Using VASP with PBEsol, we go through 10 crystals of space group P4/nmm that contain fluorine, one at a time, to find a longitudinal speed of sound of 4.491 km/s within 0.080 km/s. Below, each candidate is listed with its mean atomic mass, which we already know.

| candidate | mean atomic mass (u) |
|---|---|
| CaAgTeF | 73.64 |
| SrIF | 77.84 |
| SrZnNF | 46.50 |
| BaCuSF | 62.98 |
| PbClF | 87.22 |
| BaSrF4 | 50.16 |
| PbIF | 117.70 |
| PbBrF | 102.03 |
| SrZnAsF | 61.73 |
| CaHgF4 | 52.78 |

We let earlier results for crystals of space group P4/nmm that contain fluorine guide the choice. In those, the ones with a higher mean atomic mass mostly have a lower longitudinal speed of sound. First up is SrZnNF. Its longitudinal speed of sound is 4.760 km/s. Since the result is above the target, we pick a crystal with a higher mean atomic mass, namely CaHgF4 (52.78 u). It gives 4.529 km/s. That is a hit: CaHgF4 gives 4.529 km/s, close enough to 4.491 km/s, found after two runs.